The task is to pick, from 11 crystals that contain tin, a crystal whose bulk modulus is 198.31 GPa, within 7.00 GPa. The bulk modulus is computed with MACE-MPA-0+D3(BJ) in MACE 0.3.16, one candidate after another. The table below lists the mean nearest-neighbour distance of each candidate, as known from earlier calculations.

| candidate | structure | mean nearest-neighbour distance (Å) |
|---|---|---|
| GeSn2Se6 | C2/m | 2.64 |
| PtSnS4 | P-3m1 | 2.48 |
| MgSn3O4 | Pmm2 | 2.11 |
| SiSn3O8 | Immm | 1.91 |
| GeSn2Se6 | P-31m | 2.63 |
| BaSrZrSnO6 | P4mm | 2.23 |
| ZrTiSn2S8 | P2 | 2.49 |
| HfGe2SnO8 | Cmm2 | 1.94 |
| SiGe2SnO8 | Pmmm | 1.87 |
| Zn2Cd2GeSnO8 | Pmm2 | 2.01 |
| CdSn5O6 | Cm | 2.21 |

Earlier results for crystals that contain tin suggest that a larger mean nearest-neighbour distance usually goes with a lower bulk modulus, and we use that to guide the choice.

1. I started with PtSnS4, whose bulk modulus comes out as 47.97 GPa.
2. That is too low, so the next candidate should have a smaller mean nearest-neighbour distance: SiSn3O8, with 1.91 Å. It gives 201.03 GPa.

That is within tolerance, so this crystal is the answer to the search.